Searching crystals of two elements for a target density

The aim is to find a crystal among 11 crystals of two elements whose density is 3.983 g/cm³, accurate to 0.400 g/cm³. Candidates are run one at a time with PBEsol+SOC in VASP. The following table lists the candidates together with their mean atomic mass, known beforehand.

```
candidate    structure  mean atomic mass (u)
SiSn             P-6m2                 73.40
CdPd         CsCl type                109.41
TaC          rock salt                 96.48
HfN          rock salt                 96.25
TaGe       zinc blende                126.79
GeSn             I-4m2                 95.67
YAl2       cubic Laves                 47.62
CuAg3       Cu3Au type                 96.79
ZrN          rock salt                 52.62
MgSe          wurtzite                 51.64
PbTe         rock salt                167.40
```

In earlier work on crystals of two elements, the density has generally been higher where the mean atomic mass is higher, so we pick candidates with that in mind.

We start with CdPd, which gives 10.918 g/cm³. This is above the target, so we move to a crystal with a lower mean atomic mass, namely YAl2 (47.62 u), which gives 3.989 g/cm³. This crystal is the one sought, which ends the search after two runs.